Looking for the strain along [100] under uniaxial stress that gives Ga2O3 (C2/m) a density of 5.82 g/cm³ (within 0.01 g/cm³). Using PBEsol in VASP. Settings are limited to 0, +1.5, +3 and +4.5 %. Other values cannot be run.

First calculation at +1.5 % gives 5.85 g/cm³.

+3 % is next, because stretching a crystal usually lowers its density and the value so far is too high. It gives 5.82 g/cm³.

That is within the tolerance. We stop here.